Searching crystals of three elements for a target effective electron mass

Search over 12 crystals of three elements. Target effective electron mass: 0.409 mₑ within 0.040 mₑ. Each candidate is a separate N12 calculation in VASP. For each candidate, the minimum direct gap is already known from earlier calculations. The values are:

| candidate | minimum direct gap (eV) |
|---|---|
| BaSiO3 (cubic perovskite) | 2.11 |
| MgZn5Te6 (Pmm2) | 1.41 |
| Al3SbAs2 (Imm2) | 1.10 |
| BaPdO3 (P6_3/mmc) | 1.76 |
| MgTiO3 (R3c) | 3.56 |
| MgHgTe2 (I-42d) | 0.80 |
| Ga6AsN5 (P31m) | 1.24 |
| BaZn3O4 (Cmmm) | 0.72 |
| SrSnO3 (I4/mcm) | 2.00 |
| MgHgS2 (R-3m) | 2.12 |
| Al3BiAs2 (Imm2) | 0.62 |
| MgZn5Se6 (Pmm2) | 1.60 |

Among crystals of three elements, a larger minimum direct gap mostly goes with a larger effective electron mass. This is known from earlier results. The search uses it to pick candidates.

First: MgHgTe2. Result: 0.085 mₑ. The value is too low, so the search moves to a larger minimum direct gap. MgZn5Se6 has 1.60 eV, and its result is 0.122 mₑ. The result is below the target. BaSiO3 has a larger minimum direct gap (2.11 eV) and is tried next. It gives 0.276 mₑ. Linear estimate: minimum direct gap about 2.55 eV. Closest left: MgHgS2, at 2.12 eV. Value: 0.292 mₑ. Too low. So the next pick has a larger minimum direct gap. MgTiO3, with 3.56 eV, gives 2.072 mₑ. Search ended without a match. From the results so far and the search rule, the wanted crystal should have a minimum direct gap between 2.12 eV and 3.56 eV. No untried candidate has a minimum direct gap in that range. Closest result: MgHgS2, at 0.292 mₑ.